## Picking a crystal from crystals of three elements by its minimum direct gap

Which of these 14 crystals of three elements has a minimum direct gap of 1.555 eV, within 0.100 eV? I calculated the minimum direct gap with mTASK in VASP, one candidate at a time. I used structures that had already been relaxed with r2SCAN.

For each candidate the mean atomic mass is already known and given here.

| candidate | structure | mean atomic mass (u) |
|---|---|---|
| GaIn3Sb4 | Pmm2 | 113 |
| VGa3O7 | R3m | 34 |
| Li2PtH6 | Fm-3m | 24 |
| HfRhSb | half-Heusler | 134 |
| CaMoO4 | I4_1/a | 33 |
| ScInO3 | R32 | 42 |
| CdCN2 | R-3m | 38 |
| IrSbTe | P2_13 | 147 |
| CaMoN2 | P6_3/mmc | 41 |
| LuVO4 | I4_1/amd | 48 |
| Ga7As6P | R3m | 69 |
| Mg5SeS4 | C2/m | 33 |
| ZrSnO4 | P2_1/c | 46 |
| SrMoO4 | I4_1/a | 41 |

In earlier results for crystals of three elements, the minimum direct gap is mostly smaller when the mean atomic mass is higher. This trend guides the choice.

The search starts at Li2PtH6, whose minimum direct gap is 6.504 eV. That is too high, so next is a crystal with a higher mean atomic mass: HfRhSb, with 134 u. It gives 2.220 eV. To bring the value down I chose IrSbTe, with a higher mean atomic mass (147 u). It gives 1.545 eV. That matches the target of 1.555 eV within the tolerance, so this crystal is the one, found after three runs.